Dependence of the volume per atom of AuSbS2 (C2/m) on pressure

We sought the pressure at which the volume per atom of AuSbS2 (C2/m) reaches 21.172 Å³, within 0.030 Å³, using PBE+D3 calculations in CP2K. The calculations are limited to 0, 0.5, 1 and 1.5 GPa.

The starting point was 0 GPa, which gave 21.380 Å³. So far the result is too high. It is known that pressure lowers the volume per atom. The search therefore moves to 0.5 GPa. There the value is 21.181 Å³. This meets the tolerance. In total, the search required two runs.